**Finding the biaxial strain in the (100) plane that gives BaCa2PbO (P4/mmm) the wanted mean nearest-neighbour distance**

Our goal here: a mean nearest-neighbour distance of 2.7596 Å for BaCa2PbO (P4/mmm), within 0.0004 Å, by choosing the right biaxial strain in the (100) plane. All runs are done with PBE in Quantum ESPRESSO. Calculations are limited to this set: -0.5, 0, +0.5 and +1 %.

At -0.5 %, our first calculation gives 2.7505 Å.
A value that is too low has to be corrected, and because stretching a crystal usually moves its atoms apart, the correction means going to 0 %. That run gives 2.7563 Å.
The linear estimate from the last two runs is about +0.28 %. At +0.5 %, the nearest available setting, we get 2.7579 Å.
Fitting a straight line to the last two points gives about +1.03 %. The closest setting we can use is +1 %, with a result of 2.7595 Å.
That is close enough to 2.7596 Å, and the search ends after four runs.

All runs from this page are collected below, in the order in which they were done.

| strain (%) | mean nearest-neighbour distance (Å) |
|---|---|
| -0.5 | 2.7505 |
| 0 | 2.7563 |
| 0.5 | 2.7579 |
| 1 | 2.7595 |